This section asks what biaxial strain in the (001) plane brings the volume per atom of AlBAs2 (P-4m2) to 17.85 Å³. A tolerance of 0.04 Å³ applies, and the calculations use PBE+D3(BJ) in CP2K 2026.2. Calculations are available only at -1, 0, +1 and +2 %.

A first run at 0 % gives 18.07 Å³. So far the value is too high. The relevant fact is that stretching a crystal usually gives it more volume. Accordingly, −1 % is tried next. Its result is 17.82 Å³. This meets the target of 17.85 Å³ within the tolerance. Two runs were needed in total.